Out of 12 films that contain zinc, we want the one with an ionisation energy of 7.71 eV, give or take 0.09 eV. Each candidate gets its own HSE06@PBE run in GPAW 26.7.0. The geometries here were relaxed with PBE first. These calculations used them as they were. Each candidate has a known band gap from earlier calculations. They are listed below.

| candidate | crystal structure | film | band gap (eV) |
|---|---|---|---|
| ZnBeSe2(110) | I-42d | 9.7 Å | 3.36 |
| InGaZnO4(11-20) | R3m | 6.7 Å | 3.06 |
| Zn4CdO5(10-10) | – | 14 Å, Cd at the surface | 2.02 |
| MgZnF4(100) | Cmmm | 6.7 Å | 6.65 |
| ZnTe(10-10) | – | 11 Å, Te at the surface | 2.37 |
| ZnSiO3(100) | C2/m | 11.8 Å | 3.06 |
| ZnCdO2(11-20) | P3m1 | 6.9 Å | 2.22 |
| ZnCdSe2(11-20) | R3m | 12.6 Å | 2.10 |
| ZnCdHgS3(010) | Cm | 6.1 Å | 2.49 |
| ZnSn2O5(001) | Cmcm | 10.4 Å | 2.21 |
| ZnS(10-10) | P6_3mc | 4.4 Å | 1.74 |
| ZnSnO3(100) | C2/m | 18.9 Å | 2.29 |

Earlier results on films that contain zinc tell us something. Band gaps and ionisation energies mostly rise together there. A larger band gap points to a higher ionisation energy. That guides the search.

For Zn4CdO5(10-10), the ionisation energy is 6.47 eV. That's our starting point.

Too low. So next we want a larger band gap. That's InGaZnO4(11-20), at 3.06 eV. It gives 7.67 eV.

That is within the tolerance of the target. So we have found it, after two runs.